Choice of strain along [111] under uniaxial stress for a target uniaxial stress in BaZrO3 (cubic perovskite)

The question is which strain along [111] under uniaxial stress gives BaZrO3 (cubic perovskite) a uniaxial stress of -2.1 GPa, allowing a deviation of 0.2 GPa. I answer it with GPAW, at the RPBE level. Only the settings -1, -0.5, +0.5 and +1 % are open to calculation.

Beginning with +1 %, I get 2.1 GPa. The value so far is too high. Since more stretching needs more tensile stress, I move to +0.5 %, which gives 1.0 GPa.

Drawing a straight line through the two latest results, I expect the target at roughly -0.91 %. The nearest setting I can use is -1 %. It gives -2.1 GPa. With this value inside the tolerance, the search is complete after three runs.